The task is to find which of 11 crystals that contain zinc has a bulk modulus of 105.2 GPa, within 4.0 GPa. The bulk modulus is calculated for one candidate at a time, with SevenNet-0 in SevenNet.

From earlier calculations, the formation energy of each candidate is already known, and the values are listed below.

| candidate | structure | formation energy (eV/atom) |
|---|---|---|
| ZnCd4Te4Se | R3m | −0.502 |
| ZnPdPb2O6 | R3 | −0.868 |
| Zr6ZnCo | Pm-3 | −0.023 |
| Zn4CdO5 | I-4m2 | −1.366 |
| ZnBe3SO3 | Pm | −1.861 |
| MnZn4S5 | P6_3mc | −0.758 |
| MgZnGeO4 | Imma | −1.957 |
| Zn4TeSe3 | P3m1 | −0.646 |
| Mg2Zn2SiSnO8 | C2/m | −2.070 |
| BaZnNF | P4/nmm | −1.500 |
| TiZn2Co | P4/mmm | −0.158 |

Among crystals that contain zinc, a higher formation energy has mostly gone together with a lower bulk modulus in earlier results. This trend, which we apply only within crystals that contain zinc, guides our choice.

MnZn4S5 is calculated first, and its bulk modulus is 65.2 GPa.

As this falls short, the next choice is BaZnNF, whose formation energy of −1.500 eV/atom is lower, and its result is 63.3 GPa.

The result for BaZnNF moved away from the target, against the rule of thumb, so the formation energy is not all that counts. The search continues nonetheless. Since the result is below the target, we turn to a crystal with a lower formation energy, namely Mg2Zn2SiSnO8 (−2.070 eV/atom). It gives 148.7 GPa.

A linear estimate based on the last two results gives a formation energy of about −1.780 eV/atom, and ZnBe3SO3, with −1.861 eV/atom, is closest among the remaining candidates. Its result is 104.4 GPa.

We have therefore found the crystal in question and can stop here.